Target: maximum zone-centre phonon frequency without LO shift of 185 cm⁻¹ ± 10 cm⁻¹ among 15 crystals that contain zinc. Candidates are calculated one by one with PBEsol in Quantum ESPRESSO.

The table lists the mean nearest-neighbour distance of each candidate, taken from earlier calculations.

| candidate | structure | mean nearest-neighbour distance (Å) |
|---|---|---|
| ZnHgTeSe | Pmm2 | 2.567 |
| ZnCd2SeS2 | Imm2 | 2.410 |
| Cs4ZnCl6 | Im-3m | 2.827 |
| Mg2ZnCdSe4 | C2/m | 2.693 |
| Zn2Cd | P6/mmm | 2.660 |
| ZnCd2TeS2 | P3m1 | 2.512 |
| ZnCdHg2Te4 | P-42m | 2.714 |
| ScZn2Ni | Heusler | 2.633 |
| LiZnN | half-Heusler | 2.100 |
| ZnCoRuGe | F-43m | 2.518 |
| Ba2ZnN2 | I4/mmm | 2.135 |
| CaZn3O4 | P-43m | 2.012 |
| Zn2CdSeS2 | I-4m2 | 2.385 |
| MgZn2P2 | P-3m1 | 2.462 |
| ZnAl2 | CdI2 type | 2.789 |

In earlier results for crystals that contain zinc, mean nearest-neighbour distance and maximum zone-centre phonon frequency without LO shift mostly move in opposite directions: a larger mean nearest-neighbour distance goes with a lower maximum zone-centre phonon frequency without LO shift. The next candidate is chosen on that basis. Run 1, LiZnN: 481 cm⁻¹. To bring the value down, Zn2Cd is chosen for its larger mean nearest-neighbour distance (2.660 Å). Result: 191 cm⁻¹. This crystal meets the target within the tolerance. The search stops here.